Among 10 crystals of space group P4/nmm, which has a band gap of 2.3 eV, within 0.1 eV? To find out, we calculated the band gap of one candidate at a time with LDA in Quantum ESPRESSO. The crystal structures used here had been relaxed beforehand with PBEsol. Before the search, the mean atomic mass of each candidate was already available. It is listed below.

\begin{tabular}{lr}
\hline
candidate & mean atomic mass (u) \\
\hline
KMgSb & 61.72 \\
TaVN & 81.97 \\
NaMgAs & 40.74 \\
SiSnSe & 75.26 \\
KLiTe & 57.88 \\
WSe3 & 105.19 \\
TaNbN & 95.95 \\
CaClF & 31.51 \\
SrAgSF & 61.64 \\
KCdSb & 91.09 \\
\hline
\end{tabular}

The choice is guided by earlier results for crystals of space group P4/nmm: those with a higher mean atomic mass mostly have a smaller band gap. Starting with CaClF, we obtain a band gap of 5.4 eV. The value lies above the target. A crystal with a higher mean atomic mass is therefore next: SiSnSe, whose mean atomic mass is 75.26 u. It gives 0.0 eV. A linear estimate from the last two results places the target near a mean atomic mass of 56.63 u. The closest remaining candidate is KLiTe, at 57.88 u, which gives 2.3 eV. That matches the target of 2.3 eV, so this is the crystal sought, found after three runs.